We look for a crystal with a density of 6.596 g/cm³, give or take 0.200 g/cm³, among 10 crystals that contain indium. The calculations use PBEsol in the unnamed plane-wave code and are done for one candidate at a time. To guide the search, we use the mean atomic mass of each candidate, which is already available:

| candidate | structure | mean atomic mass (u) |
|---|---|---|
| Ga3In2N5 | R3m | 51 |
| Al2In2P3N | P3m1 | 49 |
| ScAl2InO6 | R3 | 31 |
| InAgAuSn | P3m1 | 135 |
| In3Ag3SnSb | Pmm2 | 114 |
| In2CuSnO6 | P-6m2 | 51 |
| In2TeS2 | Cc | 84 |
| InCuAuSn | P3m1 | 124 |
| AlGaIn2AsP3 | Cm | 62 |
| Sc4Al2GaInN8 | P2/m | 33 |

For crystals that contain indium, earlier results suggest that the density tends to be higher when the mean atomic mass is higher. We let this guide the search. Starting with Sc4Al2GaInN8, we find a density of 5.246 g/cm³. The result is below the target. The next candidate should have a higher mean atomic mass, so we take Ga3In2N5 (51 u) and obtain 6.509 g/cm³. We have found the crystal we were looking for, which ends the search.